# Target elastic constant C33: candidates among crystals that contain beryllium

Using the unnamed code with PBE, we calculate the elastic constant C33 of 14 crystals that contain beryllium one by one until one comes to 234.3 GPa, within 6.0 GPa. Earlier calculations already provide the mean nearest-neighbour distance for every candidate, listed here.

| candidate | structure | mean nearest-neighbour distance (Å) |
|---|---|---|
| Be3Cd3Se5S | P3m1 | 2.35 |
| ZnBe3Te3S | R3m | 2.32 |
| Be3CdO4 | I-42m | 1.75 |
| MgBe3Te2S2 | R3m | 2.31 |
| ZnBe2Cd3Se5S | P3m1 | 2.42 |
| ZnBeTeSe | P3m1 | 2.36 |
| Be3HgO4 | I-42m | 1.77 |
| Be3CdTe2S2 | R3m | 2.32 |
| ZrBe5 | P6/mmm | 2.25 |
| TaBe12 | I4/mmm | 2.16 |
| MgBe3O4 | I-42m | 1.71 |
| Zn3Be2Te3Se2 | R3m | 2.43 |
| ZnBe3Se3S | R3m | 2.22 |
| Be3CoO4 | I-42m | 1.71 |

In earlier results for crystals that contain beryllium, the mean nearest-neighbour distance and the elastic constant C33 mostly moved in opposite directions, with a larger mean nearest-neighbour distance matching a lower elastic constant C33. This informs which candidate comes next.

Starting with Be3CdTe2S2, we obtain 132.4 GPa. This is too low, so the next candidate has a smaller mean nearest-neighbour distance: Be3HgO4, with 1.77 Å. It gives 209.2 GPa. Since the value is below the target, we turn to MgBe3O4, with a smaller mean nearest-neighbour distance of 1.71 Å. It returns 232.6 GPa. With this, the crystal that was looked for is found.